Which biaxial strain in the (110) plane gives VO2 (P4_2/mnm) a mean nearest-neighbour distance of 1.923 Å? We accept results within 0.001 Å. The calculations use VASP with PBEsol. The available settings are 0, +0.75, +1.5 and +2.25 %. Runs at any other setting are not possible.

The first run, at 0 %, gives 1.907 Å. So far the result is too low. Because stretching a crystal usually moves its atoms apart, the next setting is +0.75 %. It gives 1.914 Å. The linear estimate from the last two runs is about +1.71 %. The closest setting we can use is +1.5 %. There the result is 1.918 Å. A straight line through the last two runs reaches the target at about +2.44 %. The nearest available setting is +2.25 %. It gives 1.923 Å. The value matches 1.923 Å within the tolerance, and no further run is needed.